Which biaxial strain in the (001) plane gives BaSrZr2O6 (Pmm2) the volume per atom we want

This search looks for the biaxial strain in the (001) plane that gives BaSrZr2O6 (Pmm2) a volume per atom of 14.90 Å³, within 0.03 Å³. All runs use r2SCAN in the unnamed plane-wave code. Only a fixed set of settings is available for runs, namely -1.5, -0.75, 0, +0.75 and +1.5 %.

The first run, at -1.5 %, gives 14.30 Å³. Running 0 % next gives 14.57 Å³. The choice of side comes from the fact that stretching a crystal usually gives it more volume, and the value before it was too low.

From a straight line through the last two points, the target should be at roughly +1.83 %. At +1.5 %, the nearest setting, we get 14.89 Å³. This is close enough to the target of 14.90 Å³, which ends the search after three runs.